Calculations with rigid-ion Morse, performed in LAMMPS 22 Jul 2025, are used to determine the pressure at which Ba2ZrTiO6 (P4/mmm) attains a density of 6.222 g/cm³, within 0.010 g/cm³. The admissible settings for a run are limited to 0, 1.5, 3, 4.5 and 6 GPa.

The search begins at 0 GPa, where the result is 6.111 g/cm³. At this stage the result was too low. It is known that pressure raises the density. Accordingly, the search moved to 1.5 GPa, where the calculated value was 6.164 g/cm³.

A linear estimate from the last two runs places the target near 3.1 GPa. The closest available setting is 3 GPa, which gives 6.215 g/cm³. This satisfies the tolerance. In total the search comprised three runs.